### Screening crystals of space group P4/nmm that contain oxygen for a target volume per atom

Using r2SCAN in VASP, I went through 14 crystals of space group P4/nmm that contain oxygen one at a time to find one with a volume per atom of 17.3 Å³, allowing 0.3 Å³.

I already had the mean atomic mass for all candidates:

| candidate | mean atomic mass (u) |
|---|---|
| CuBiSeO | 92 |
| LaCuTeO | 87 |
| CdHgO2 | 86 |
| CrWO6 | 41 |
| HfWO4 | 71 |
| Ca2FeClO3 | 31 |
| ZrSO | 46 |
| WO3 | 58 |
| Na2InH4ClO4 | 22 |
| BaNaHfBiO6 | 64 |
| LaInO | 90 |
| LaMnPO | 60 |
| LaCuSeO | 74 |
| LaCuSO | 63 |

For crystals of space group P4/nmm that contain oxygen, a higher mean atomic mass had mostly gone with a larger volume per atom in earlier results. I chose candidates with that in mind.

The search began with ZrSO, for which I got 13.8 Å³. That was too low, so I took a crystal with a higher mean atomic mass next: HfWO4, with a mean atomic mass of 71 u. It gave 10.3 Å³. The step to HfWO4 led away from the target, against expectation, so the mean atomic mass did not tell the whole story. The search continued. Since the value was too low, I went for CuBiSeO, with a higher mean atomic mass of 92 u. It came out at 17.3 Å³. With this crystal inside the tolerance, the search was complete after three runs.